**Finding the pressure that gives GaP (zinc blende) its wanted lattice parameter a**

At which pressure does the lattice parameter a of GaP (zinc blende) reach 5.414 Å, within 0.002 Å? Calculations with PBEsol in VASP 6.6.1 answer this. Only the settings 0, 0.5, 1 and 2 GPa are available for a run, and the search stays within them.

A first run at 0 GPa returns 5.435 Å.

At this point the value is too high. The next run uses 1 GPa, because pressure usually shortens the lattice parameters, and it gives 5.415 Å.

With this value inside the tolerance, no further run is needed.